We run VASP with PBEsol on ScFeBi2O6 (R3) and change the biaxial strain in the (0001) plane until the volume per atom lands on 12.998 Å³, within 0.030 Å³. The settings we can actually compute are 0, +1, +2 and +3 %, and that is the full list.

At +3 %, our first calculation gives 13.418 Å³.

Right now we are too high. Here the physics helps: stretching a crystal usually gives it more volume. That points us to +2 %, which gives 13.244 Å³.

The linear estimate from the last two runs puts the target at about +0.6 %. So we go to +1 %, the nearest setting we have, which gives 13.084 Å³.

We take a linear estimate through the last two runs: about +0.5 %. The nearest available setting, 0 %, gives 12.937 Å³.

No setting does the job. The neighbours 0 % and +1 % bracket 12.998 Å³, but both miss the tolerance. Of the two, 0 % gets nearest, with 12.937 Å³. Interpolating linearly between them, we would hit 12.998 Å³ at about +0.4 %.